### Which of the crystals that contain barium has the wanted minimum direct gap

The question here is which of 11 crystals that contain barium has a minimum direct gap of 0.49 eV, within 0.10 eV. The minimum direct gap is calculated with optB88-vdW in CP2K 2026.2, one candidate at a time. The atomic positions and cell shapes were taken from a prior relaxation with r2SCAN.

Before the search, we already know the mean atomic mass of each candidate, as listed below.

| candidate | mean atomic mass (u) |
|---|---|
| Ba2ZnN2 (I4/mmm) | 73.6 |
| BaTeF6 (Fdd2) | 47.4 |
| Ba2YInSe5 (Cmc2_1) | 97.0 |
| BaSr2Sn3O9 (P4/mmm) | 54.2 |
| Ba2ZrTiO6 (P4/mmm) | 51.0 |
| BaTiO3 (cubic perovskite) | 46.6 |
| Ba2CdN2 (I4/mmm) | 83.0 |
| Ba2TiSnO6 (P4/mmm) | 53.7 |
| BaTiSi3O9 (P-6c2) | 29.5 |
| Ba2S3 (I4_1md) | 74.2 |
| Cs2Ba2Br3Cl3 (Pmm2) | 88.7 |

Earlier results for crystals that contain barium show that those with a higher mean atomic mass mostly have a smaller minimum direct gap. This guides the choice of the next candidate.

For the first candidate, BaTiSi3O9, the minimum direct gap comes out as 3.21 eV. The result lies above the target, so the search moves to a higher mean atomic mass. Ba2ZnN2, at 73.6 u, gives 0.57 eV. That matches the target of 0.49 eV, so this crystal is the one sought.